Finding a target substitution energy among tin-doped crystals

The goal is a crystal with a substitution energy of 1.430 eV. A deviation of up to 0.100 eV is accepted. There are 16 tin-doped crystals to choose from. We calculate them one by one with PBE in VASP 6.6.1. Earlier calculations provide the distance to the site's neighbours for each candidate, as listed in the table.

```json
[
  {"candidate": "Zr2HfN3", "crystal structure": "P-3m1", "defect": "Sn-doped, cell of 24 atoms", "mean distance to neighbours (Å)": 2.38},
  {"candidate": "Ta", "crystal structure": "bcc", "defect": "Sn-doped, cell of 32 atoms", "mean distance to neighbours (Å)": 2.94},
  {"candidate": "GeSb4Te4", "crystal structure": "P-3m1", "defect": "Sn-doped, cell of 36 atoms", "mean distance to neighbours (Å)": 3.15},
  {"candidate": "InAgSe2", "crystal structure": "I-42d", "defect": "Sn-doped, cell of 32 atoms", "mean distance to neighbours (Å)": 2.72},
  {"candidate": "GaInSbAs", "crystal structure": "R3m", "defect": "Sn-doped, cell of 28 atoms", "mean distance to neighbours (Å)": 2.78},
  {"candidate": "AlGa3As2N2", "crystal structure": "P3m1", "defect": "Sn-doped, cell of 32 atoms", "mean distance to neighbours (Å)": 2.14},
  {"candidate": "Ga3SbS4", "crystal structure": "I4/mmm", "defect": "Sn-doped, cell of 32 atoms", "mean distance to neighbours (Å)": 2.77},
  {"candidate": "AlPt3", "crystal structure": "I4/mcm", "defect": "Sn-doped, cell of 32 atoms", "mean distance to neighbours (Å)": 2.84},
  {"candidate": "Zr2Ge2PCl", "crystal structure": "P4mm", "defect": "Sn-doped, cell of 24 atoms", "mean distance to neighbours (Å)": 2.83},
  {"candidate": "Al2AsP", "crystal structure": "R3m", "defect": "Sn-doped, +1.2% biaxial strain in the (0001) plane, cell of 28 atoms", "mean distance to neighbours (Å)": 2.62},
  {"candidate": "TaNbC2", "crystal structure": "P-6m2", "defect": "Sn-doped, cell of 36 atoms", "mean distance to neighbours (Å)": 2.46},
  {"candidate": "Na2LiGaAs2", "crystal structure": "Cmce", "defect": "Sn-doped, cell of 24 atoms", "mean distance to neighbours (Å)": 2.81},
  {"candidate": "Nb3Ga", "crystal structure": "Pm-3n", "defect": "Sn-doped, cell of 32 atoms", "mean distance to neighbours (Å)": 2.96},
  {"candidate": "ScNbIr6B", "crystal structure": "F-43m", "defect": "Sn-doped, cell of 36 atoms", "mean distance to neighbours (Å)": 2.90},
  {"candidate": "HfTa2AlC2", "crystal structure": "P-6m2", "defect": "Sn-doped, cell of 36 atoms", "mean distance to neighbours (Å)": 3.07},
  {"candidate": "AlGaInP3", "crystal structure": "Imm2", "defect": "Sn-doped, cell of 30 atoms", "mean distance to neighbours (Å)": 2.69}
]
```

The choice follows a trend seen in earlier results for tin-doped crystals. Those with a larger distance to the site's neighbours mostly have a lower substitution energy.

1. The search begins with Sn-doped Zr2HfN3, which gives a substitution energy of 6.201 eV.
2. This is too high. So a crystal with a larger distance to the site's neighbours is next: Sn-doped GeSb4Te4, with a distance to the site's neighbours of 3.15 Å. It gives -0.592 eV.
3. The value falls short of the target. A smaller distance to the site's neighbours is called for. Sn-doped AlPt3 has 2.84 Å and gives 1.480 eV.

The crystal matches the target within the tolerance. The search ends.